Setting the volume per atom of SiO2 (P6_222) through the biaxial strain in the (11-20) plane

Calculations with MACE-MPA-0 in MACE 0.3.16 are used to find at which biaxial strain in the (11-20) plane the volume per atom of SiO2 (P6_222) comes to 14.09 Å³, within 0.02 Å³. The available settings are -0.8, 0, +0.8 and +1.6 %. No other settings can be run.

At 0 %, the first run gives 13.98 Å³.

The current result is too low. It is known that stretching a crystal usually gives it more volume. This points to +1.6 %, which gives 14.20 Å³.

A linear estimate from the last two runs puts the target near +0.80 %. We run at +0.8 %, the closest setting, and get 14.09 Å³.

This lies within the tolerance. The search stops here, after three runs.